**Tuning the lattice parameter c of W3MoTe6S2 (Pm) by pressure**

For W3MoTe6S2 (Pm), we need the pressure at which its lattice parameter c comes to 12.50 Å within 0.03 Å. We find it with PBE+D3(BJ) runs in VASP. The available settings are 0, 1, 2 and 4 GPa, and runs are limited to these.

At 0 GPa, the first result is 13.16 Å.

It is known that pressure usually shortens the lattice parameters. As the current value is too high, the search moves to 1 GPa and obtains 12.93 Å.

Linearly, the last two runs point to about 2.9 GPa. Running at 2 GPa, the nearest available, yields 12.76 Å.

The linear estimate from the last two runs is about 3.5 GPa. At 4 GPa, the nearest setting available, the result is 12.50 Å.

That is close enough to the target of 12.50 Å, and the search stops here.